Finding the biaxial strain in the (001) plane that gives La2BiSb3 (Aem2) a target volume per atom

The task is to find the biaxial strain in the (001) plane that gives La2BiSb3 (Aem2) a volume per atom of 29.5 Å³, to within 0.1 Å³. The runs use PBEsol in VASP 6.6.1. Calculations are available only at the following settings: -3, -2, -1 and 0 %.

At 0 %, the result is 30.0 Å³.

So far the result is too high. It is known that stretching a crystal usually gives it more volume. The search therefore continues with -1 % and obtains 29.5 Å³.

The result is close enough to the target of 29.5 Å³, and the search stops here.